## The lattice parameter a of TiAl3 (I4/mmm) as we varied the pressure

What we set out to find was the pressure that brought the lattice parameter a of TiAl3 (I4/mmm) to 3.80 Å within 0.01 Å, using PBEsol calculations in VASP. Only the settings 0, 1.5, 3, 4.5 and 6 GPa are admissible for the calculations.

We started at 0 GPa and got 3.82 Å. At this point the value was too high. We knew that pressure usually shortens the lattice parameters, so we moved to 3 GPa, which gave 3.78 Å.

A straight line through the last two runs reached the target at about 1.5 GPa. The nearest setting available was 1.5 GPa, and it gave 3.80 Å. This result was close enough to the target of 3.80 Å, and the search ended after three runs.